# Finding the pressure that gives Al12NiAgRh2 (I4/mmm) a chosen density

Using MACE with MACE-MPA-0, we search for the pressure giving Al12NiAgRh2 (I4/mmm) a density of 4.857 g/cm³, within 0.020 g/cm³. Only the settings 0, 2, 4, 6 and 8 GPa are available for runs.

First, at 6 GPa: 4.937 g/cm³. So far the result is too high. Given that pressure raises the density, 2 GPa is the natural next step, and it gives 4.780 g/cm³.

A straight line through the last two runs reaches the target at about 4.0 GPa. The nearest available setting is 4 GPa, which gives 4.861 g/cm³. The search ends at 4 GPa with 4.861 g/cm³, after three runs.